Which of 8 crystals of space group I-42d has a minimum direct gap of 0.43 eV, within 0.10 eV? The minimum direct gap is calculated for one candidate at a time. The calculations use revPBE+D3(BJ) in CP2K. The table below shows the mean nearest-neighbour distance for each candidate. These values come from earlier calculations.

| candidate | mean nearest-neighbour distance (Å) |
|---|---|
| AlCuTe2 | 2.576 |
| CO2 | 1.410 |
| GaCuS2 | 2.275 |
| GaCuTe2 | 2.578 |
| GeO2 | 1.773 |
| ZnGeP2 | 2.323 |
| ZnSnP2 | 2.395 |
| InCuTe2 | 2.633 |

For crystals of space group I-42d, earlier results link two properties. When the mean nearest-neighbour distance is larger, the minimum direct gap is mostly smaller. The search follows this trend.

The first calculation is for AlCuTe2. It gives a minimum direct gap of 1.41 eV. The result is above the target. A crystal with a larger mean nearest-neighbour distance is needed. InCuTe2 has a mean nearest-neighbour distance of 2.633 Å, and it gives 0.17 eV. Too low. The next candidate needs a smaller mean nearest-neighbour distance. That is GaCuTe2, at 2.578 Å. Its result is 0.46 eV. This crystal meets the target of 0.43 eV. The search is complete.